Screening crystals that contain molybdenum for a given maximum zone-centre phonon frequency without LO shift

The task is to find a maximum zone-centre phonon frequency without LO shift of 220.55 cm⁻¹, within 20.00 cm⁻¹, among 9 crystals that contain molybdenum. Candidates are calculated one at a time using PET-OMAD-S in UPET.

We start from the mean atomic mass of each candidate, already available and shown below.

```
candidate   structure  mean atomic mass (u)
Ta3MoS6            R3                 83.12
Ru3Mo2           P3m1                 99.02
NbRuMo2         F-43m                 96.47
AlMoN2         P4/mmm                 37.74
W4MoN5          P-6m2                 90.13
TaVMoC2           R3m                 70.37
La3Mo2N3O4      I-4m2                 59.55
TaRuWMo         F-43m                140.45
WMo2Si6          C222                 60.47
```

In earlier results for crystals that contain molybdenum, the mean atomic mass and the maximum zone-centre phonon frequency without LO shift mostly moved in opposite directions, with a higher mean atomic mass matching a lower maximum zone-centre phonon frequency without LO shift. This informs which candidate comes next.

We begin with Ru3Mo2, which gives 244.63 cm⁻¹.

This is too high, so the next candidate has a higher mean atomic mass: TaRuWMo, with 140.45 u. It gives 234.50 cm⁻¹.

The result is close enough to 220.55 cm⁻¹, and this crystal completes the search.